Uniaxial stress of LaTaO4 (P2/c) as a function of strain along [001] under uniaxial stress

The uniaxial stress of LaTaO4 (P2/c) was to be brought to 0.79 GPa, within 0.20 GPa, by choice of the strain along [001] under uniaxial stress. The runs used r2SCAN in the unnamed code. Runs were possible only at the following settings: -1, -0.5, +0.5 and +1 %.

The search began at +1 %, which gave 1.85 GPa. The result up to this point was too high, and more stretching needs more tensile stress. The search therefore went on with +0.5 %, which gave 0.92 GPa. With this the target was reached within the tolerance. The search took two runs in total.